The aim here is a volume per atom of 14.879 Å³ for TiSi (Pnma), to within 0.010 Å³, by adjusting the strain along [100] under uniaxial stress. Each trial is a calculation with PBE in ABINIT. Only the following settings can be computed: -1, 0, +1 and +2 %.

The first run, at 0 %, gives 14.915 Å³.

With the current result too high, physics offers a clear hint: stretching a crystal usually gives it more volume. Following that hint, the search moves to −1 %, which gives 14.845 Å³. The search ends without a match. Between −1 % and 0 %, which sit next to each other among the available settings, the result passes through 14.879 Å³, but neither run lands close enough. Of the two, −1 % comes nearest, at 14.845 Å³. Interpolating in a straight line suggests the target would be reached at about −0.5 %.